Locating a crystal with a chosen ionisation energy among films that contain tin

We searched 15 films that contain tin for an ionisation energy of 7.516 eV (within 0.100 eV). The ionisation energy of each candidate was computed in turn with PBE in VASP 6.6.1. We start from the mean nearest-neighbour distance values of the candidates, which earlier calculations have already provided.

```
candidate          crystal structure                    film  mean nearest-neighbour distance (Å)
PbSnS2(10-10)                   R-3m                   4.8 Å                               2.6385
Sr2ZrSnO6(100)                  I4/m                   8.7 Å                               2.1319
SnO2(100)                       I4/m                   5.4 Å                               2.0534
SrSnSe2(11-20)                  R-3m                   8.8 Å                               2.8466
GeSnO4(001)                   P2_1/c                   9.9 Å                               1.9031
SnPbTeSe(11-20)                  R3m                   4.5 Å                               2.8499
PtSnSe4(110)                    Imma                   5.4 Å                               2.5028
ZnSnN2(11-20)                    R3m                   6.8 Å                               1.9978
Sn2Sb2Se5(010)                    Cm                   8.9 Å                               2.7479
CdSnO3(001)                     Pnma                   5.6 Å                               2.0846
MgSnO2(100)                   P4/nmm                   9.3 Å                               2.0587
ZrHfNi2Sn2(11-20)                R3m                   4.3 Å                               2.4954
Na4SnS4(001)                 P-42_1c                   3.5 Å                               2.5864
Hf2Sn3O10(110)                     –  7 Å, Hf at the surface                               1.9963
HfSnO4(010)                     Cmmm                  10.3 Å                               2.0350
```

Earlier work on films that contain tin shows that their mean nearest-neighbour distance and ionisation energy mostly move in opposite directions: a larger mean nearest-neighbour distance tends to mean a lower ionisation energy. This informs our choice.

The first candidate is Hf2Sn3O10(110), with an ionisation energy of 6.056 eV.

To bring the result up, we pick a crystal with a smaller mean nearest-neighbour distance, namely GeSnO4(001) (1.9031 Å), and obtain 7.548 eV.

This meets the target of 7.516 eV within the tolerance, so the search ends with this crystal.